# Finding the biaxial strain in the (11-20) plane that gives Si2GeSn (P3m1) a wanted density

The aim is to find the biaxial strain in the (11-20) plane at which Si2GeSn (P3m1) has a density of 4.18 g/cm³, to within 0.01 g/cm³. Runs are made with SevenNet-l3i5 in SevenNet. Possible runs are restricted to the settings 0, +0.8, +1.6 and +2.4 %.

Starting at +2.4 %, the value comes out as 4.08 g/cm³. The value so far is too low. Since stretching a crystal usually lowers its density, the next setting should lie on the side that corrects this, so the next run uses +0.8 %. It gives 4.15 g/cm³. A straight line through the last two runs reaches the target at about +0.11 %. The nearest available setting is 0 %, which gives 4.19 g/cm³. The result falls within the tolerance. No further runs are needed.